For Ga3AlAs4 (Amm2), which shear strain between [100] and [010] gives a minimum direct gap of 0.565 eV, within 0.010 eV? We answer this with calculations in GPAW 26.7.0, using PBEsol. The choice of settings is limited to 0, +2.25, +4.5 and +6.75 %, and no further values can be calculated.

At +4.5 %, the starting point, the result is 0.501 eV.

This is below the target. With only one result, the direction is not yet known, so a second run at +6.75 % is needed. It yields 0.433 eV.

The last two points, joined by a straight line, reach the target at about +2.4 %. The closest available setting, +2.25 %, gives 0.567 eV.

This is within the tolerance of the target, and the search is complete.

All of the runs set out above are collected in the following table, in the order in which they were made.

```
strain (%)	minimum direct gap (eV)
4.5	0.501
6.75	0.433
2.25	0.567
```